### Which of the crystals of space group I-4m2 has the wanted effective electron mass

Goal: an effective electron mass of 0.17 mₑ, to within 0.02 mₑ. The candidates are 14 crystals of space group I-4m2. r2SCAN calculations in the unnamed code are run for one at a time. Earlier calculations give the minimum direct gap of each candidate. The table lists them.

| candidate | minimum direct gap (eV) |
|---|---|
| Ga2CuPS2 | 0.78 |
| AlGa4Sb5 | 0.63 |
| AlGa2In2Sb5 | 0.42 |
| MgZn4Te5 | 1.92 |
| GaIn2As2P | 0.51 |
| ZnPb2Se2S | 1.16 |
| ZrHfGe2O8 | 5.10 |
| Cd5S4O | 1.17 |
| Hf2SiSnO8 | 4.20 |
| AlGa2In2As5 | 0.75 |
| AlGa2In2P5 | 1.80 |
| HfSi2SnO8 | 3.68 |
| Si4SnC5 | 1.57 |
| AlGa2In2N5 | 1.23 |

A rule from earlier results applies to crystals of space group I-4m2. Those with a larger minimum direct gap mostly have a larger effective electron mass. So the minimum direct gap guides the choice. For AlGa4Sb5, the first candidate, the calculation gives 0.04 mₑ. That is too low. So a crystal with a larger minimum direct gap comes next: Si4SnC5, whose minimum direct gap is 1.57 eV. It gives 0.29 mₑ. The linear estimate is a minimum direct gap of about 1.12 eV. Nearest among the rest is ZnPb2Se2S, with 1.16 eV. Its result is 0.53 mₑ. For ZnPb2Se2S, the value went the wrong way. So minimum direct gap alone does not decide the result. We continue. Since the value is too high, we picked AlGa2In2As5, which has a smaller minimum direct gap of 0.75 eV. The result is 0.05 mₑ. Linear estimate: minimum direct gap near 0.85 eV. Of the remaining crystals, Ga2CuPS2 is closest (0.78 eV). The calculation gives 0.18 mₑ. That is close enough to 0.17 mₑ. The search ends after five runs.